Which of 11 point defects in crystals that contain germanium reaches a maximum gap near the Fermi level of 0.922 eV, within 0.100 eV? We answer by computing candidates in turn with PBEsol in CP2K. Previous calculations provide the change in volume per atom for all candidates. The table below collects them.

| candidate | crystal structure | defect | change in volume (%) |
|---|---|---|---|
| Sr2GeO4 | Ama2 | Ba-doped, cell of 28 atoms | 2.17 |
| Ca2Ge | Pnma | 25% As | -0.73 |
| ZrSiGeSnO8 | Pm | 12.5% N | 1.85 |
| Ge3N4 | P6_3/m | 12.5% O | 4.23 |
| Si5Ge | Imm2 | 4% As | 0.12 |
| SiGe | R3m | Ga-doped, +2.4% biaxial strain in the (0001) plane, cell of 32 atoms | 0.13 |
| SiGe3O8 | P2/m | 12.5% Cl | 28.00 |
| Si7GeC8 | P3m1 | 14.3% Ga | 2.33 |
| GePbTeS | R3m | Bi-doped, cell of 28 atoms | -0.36 |
| BaGeB2O6 | R-3 | S-doped, cell of 40 atoms | 3.00 |
| Si11Ge | P-4m2 | 4.55% Al | 1.15 |

In earlier results for point defects in crystals that contain germanium, a larger change in volume per atom usually accompanies a larger maximum gap near the Fermi level. Candidates are chosen with this in mind. We start with Bi-doped GePbTeS, which gives 0.250 eV. The result is too low. We therefore pick a crystal with a larger change in volume per atom: Ge3N4 with 12.5% O, at 4.23 %. It gives 0.887 eV. It matches 0.922 eV within the tolerance. The search ends after two runs.